### Selecting from crystals that contain potassium by volume per atom

Using PBEsol in GPAW, candidates from 10 crystals that contain potassium are calculated one after another to find a volume per atom of 18.0 Å³, within 0.8 Å³. For every candidate, the known mean atomic mass is given in the following table.

| candidate | mean atomic mass (u) |
|---|---|
| KNaSeO4 (P-3m1) | 29.3 |
| K3I2Br (P4/mmm) | 75.2 |
| KCdCuS2 (I-4m2) | 55.8 |
| K2AgP (Cmcm) | 54.3 |
| KLaTiBiO6 (F-43m) | 53.1 |
| KSnF3 (cubic perovskite) | 43.0 |
| K4VBiCl12 (R-3m) | 46.8 |
| KSnBi (P6_3mc) | 122.3 |
| KLaSn2S6 (P4/mmm) | 60.8 |
| K9Te3H2F (P-3m1) | 50.4 |

In earlier results for crystals that contain potassium, the volume per atom is mostly larger where the mean atomic mass is higher. This is used to choose the next candidate.

The search opens with KLaSn2S6, which gives 24.4 Å³. Since the result is above the target, the next candidate has a lower mean atomic mass. The choice is KSnF3 (43.0 u), which gives 20.0 Å³. Drawing a straight line through the two latest results gives a mean atomic mass of about 34.9 u. Among the remaining crystals, KNaSeO4 (29.3 u) is nearest, with a result of 15.2 Å³. Based on the results so far and the selection rule, the crystal sought should have a mean atomic mass between 29.3 u and 43.0 u. None of the candidates not yet tried lies there, so the search closes after three runs without a match. The closest computed value belonged to KSnF3: 20.0 Å³.